The aim is to identify which of 12 crystals of three elements has a bulk modulus of 241.0 GPa, to within 10.0 GPa. The bulk modulus is calculated with GFN1-xTB in tblite, one candidate at a time.

Previous calculations have established the volume per atom of each candidate. The table below presents these values.

```
candidate  structure  volume per atom (Å³)
B5As2P3          R3m                  12.4
GeSnC12          R3m                   7.5
Al3As2P       C222_1                  21.5
Si14GeSn       P-4m2                  22.6
B6SbN5            Cm                   7.8
GaAl3As4        P3m1                  22.2
NbRu3O8         Cmmm                  10.7
B6PN5             R3                   6.9
Al6As5P           Pm                  21.6
Cu2HgI4        I-42m                  33.5
In5As3P2          Cm                  27.4
Si2SnN4         Imma                   9.7
```

Earlier results for crystals of three elements show that those with a larger volume per atom mostly have a lower bulk modulus. This tendency guides the choice of candidates here.

The first candidate is Al6As5P, with a bulk modulus of 68.3 GPa. The result is below the target, which points to a crystal with a smaller volume per atom. For B6PN5, with a volume per atom of 6.9 Å³, the value obtained is 317.5 GPa. A straight line through the last two results places the target at a volume per atom of about 11.4 Å³. Of the remaining candidates, NbRu3O8 comes nearest, with 10.7 Å³, and it gives 149.6 GPa. Drawing a straight line through the two most recent results, the target corresponds to a volume per atom of roughly 8.6 Å³. Among the candidates left, B6SbN5, with 7.8 Å³, lies closest, and its calculation gives 241.6 GPa. The result matches the target of 241.0 GPa within the tolerance, so this crystal is identified as the one sought.